Runs with PBEsol in Quantum ESPRESSO determine at which pressure the basal-plane lattice thermal conductivity at 300 K of LiO (P6_3/mmc) equals 7.51 W/(m K), within 0.30 W/(m K). The search is limited to the settings 0, 1.5, 3, 4.5 and 6 GPa.

Starting at 4.5 GPa, the calculation gives 10.08 W/(m K). Too high, and with only one run the right direction is unclear, so we probe 6 GPa, which returns 11.38 W/(m K).

From a linear estimate on the last two points, the target lies at about 1.5 GPa. The run at the nearest setting, 1.5 GPa, gives 7.50 W/(m K). That is within the tolerance, which ends the search after three runs.